Using Quantum ESPRESSO with PBEsol, we calculate the transverse speed of sound of 12 crystals of space group P3m1 one at a time, until one reaches 2.8 km/s within 0.1 km/s. Earlier calculations provide the mean nearest-neighbour distance of every candidate, which we collect here.

```
candidate   mean nearest-neighbour distance (Å)
Cd6Te3Se2S                                 2.67
Zn3TeSeS                                   2.41
Hg6Te3Se2S                                 2.68
Zn6Te3Se2S                                 2.47
BaGaGeH                                    2.14
AlGaTlP3                                   2.39
MgHg2Te3                                   2.81
Al3Sb2As                                   2.57
MgZnO2                                     1.97
MgZnHgS3                                   2.40
Ga3As2P                                    2.40
GaAlP2                                     2.36
```

In earlier results for crystals of space group P3m1, crystals whose mean nearest-neighbour distance is larger mostly have a transverse speed of sound that is lower. This gives us a reasonable order in which to try the candidates.

The first candidate is Cd6Te3Se2S, and its transverse speed of sound comes out as 1.6 km/s.

This is too low, so we turn to a crystal with a smaller mean nearest-neighbour distance: GaAlP2, whose mean nearest-neighbour distance is 2.36 Å. It gives 3.8 km/s.

The last two results give a linear estimate. The target should lie at a mean nearest-neighbour distance of about 2.50 Å. Among those left, Zn6Te3Se2S is closest at 2.47 Å. It yields 2.2 km/s.

A linear estimate gives a mean nearest-neighbour distance of about 2.43 Å. Among the remaining candidates, Zn3TeSeS comes closest at 2.41 Å. It gives 2.3 km/s.

The result is below the target. We therefore choose a candidate with a smaller mean nearest-neighbour distance, namely MgZnHgS3 at 2.40 Å, and obtain 2.0 km/s.

With MgZnHgS3, the value moved away from the target rather than towards it. The mean nearest-neighbour distance alone does not settle the question, so the search continues. Since the value is too low, the next candidate should have a smaller mean nearest-neighbour distance. We take AlGaTlP3, with 2.39 Å, which gives 2.8 km/s.

Since this falls within the tolerance, this crystal is the answer, found after six runs.